## Finding the biaxial strain in the (100) plane that gives BaBiO3 (C2/m) a target density

At which biaxial strain in the (100) plane does the density of BaBiO3 (C2/m) come to 7.30 g/cm³, within 0.02 g/cm³? This is determined here with PBE+D3(BJ) calculations carried out in CP2K. The calculations are possible at the settings 0, +1, +2 and +3 % and at no others.

The initial run is made at 0 % and gives 7.62 g/cm³. So far the value is too high. Since stretching a crystal usually lowers its density, the next setting should lie on the side that corrects this, and +1 % was chosen. It gave 7.52 g/cm³. A linear estimate from the last two points puts the target at roughly +3.2 %. The next run is therefore made at +3 %, the nearest available setting, and gives 7.31 g/cm³. This is close enough to the target to end the search, which took three runs in total.